**Which of the crystals of space group R-3m has the wanted volume per atom**

The question was which of 14 crystals of space group R-3m reaches a volume per atom of 23.894 Å³ within 0.900 Å³, and we answered it by calculating one candidate at a time with PBEsol in VASP.

Below, each candidate is shown with its known mean atomic mass.

| candidate | mean atomic mass (u) |
|---|---|
| YZrN2 | 52.04 |
| CoNiPt2 | 126.95 |
| FeNiSi4 | 37.81 |
| Ge2Pb3Se5 | 116.17 |
| Rb3Au3Sb2 | 136.35 |
| Ni2PdPt | 104.72 |
| ZnCdSe2 | 83.93 |
| GaAlN2 | 31.18 |
| Li4NF | 10.13 |
| B2PN | 16.65 |
| GaBAs2 | 57.59 |
| BaCdF4 | 54.29 |
| Sc4VN5 | 30.08 |
| Bi4Te2Se | 167.16 |

For crystals of space group R-3m, earlier results show a larger volume per atom mostly where the mean atomic mass is higher, so this trend guides the search. For FeNiSi4, the first candidate, the volume per atom is 12.734 Å³. This is too low, so we turned to a crystal with a higher mean atomic mass: Ni2PdPt, whose mean atomic mass is 104.72 u, gives 12.866 Å³. Since the result is too low, we chose Bi4Te2Se, whose mean atomic mass is higher at 167.16 u, and obtained 32.296 Å³. The last two results, taken on a straight line, call for a mean atomic mass near 140.16 u, and the best match remaining, Rb3Au3Sb2 with 136.35 u, gives 32.139 Å³. This is too high, so we turned to a crystal with a lower mean atomic mass: Ge2Pb3Se5, whose mean atomic mass is 116.17 u, gives 25.506 Å³. Taken together, the results so far and the rule guiding the search place the wanted crystal at a mean atomic mass between 104.72 u and 116.17 u, but none of the remaining untried candidates falls in that range. The closest result was that of Ge2Pb3Se5, at 25.506 Å³, so the search ends here after five runs without a match.